For HfO2 (I4_1/amd), the biaxial strain in the (001) plane is sought at which the density comes to 8.037 g/cm³ (within 0.006 g/cm³). The runs use vdW-DF in SIESTA 5.4.2. Runs are possible only at the following settings: -1, -0.5, 0, +0.5 and +1 %.

Starting at 0 %, the result is 8.008 g/cm³.

So far the value is too low, and stretching a crystal usually lowers its density. Hence the next run uses -0.5 %. Result: 8.035 g/cm³. The target 8.037 g/cm³ is met within the tolerance, and the search ends.